The aim was to find the pressure for which Ta6CN5 (P2/m) has a lattice parameter c of 7.6864 Å, to a tolerance of 0.0030 Å. Calculations were carried out with PBE in SIESTA. Runs are available at 0, 1.5, 3 and 6 GPa and at no other settings.

The search started at 0 GPa, where the value obtained was 7.7018 Å.
The next setting, 3 GPa, was selected on physical grounds: the value so far was too high, and pressure usually shortens the lattice parameters. This run gave 7.6748 Å.
From a linear estimate through the last two runs, the target should be reached at roughly 1.7 GPa. At 1.5 GPa, the closest accessible setting, the value was 7.6882 Å.
With this value inside the tolerance, the search was concluded.